**Finding the biaxial strain in the (001) plane that gives Cr2CoO4 (spinel) a chosen volume per atom**

The goal is a volume per atom of 10.02 Å³ for Cr2CoO4 (spinel), with a tolerance of 0.01 Å³. We vary the biaxial strain in the (001) plane and calculate each case with PBEsol in GPAW 26.7.0. The available settings are limited to -2.4, -1.6, -0.8 and 0 %. Other settings cannot be computed.

Our first run is at -0.8 %. It yields 10.16 Å³. Here the result is too high. Since stretching a crystal usually gives it more volume, we can tell where to look rather than guess. The next run uses -2.4 %, and it yields 10.02 Å³. That value is near enough to the target, so we stop after two runs.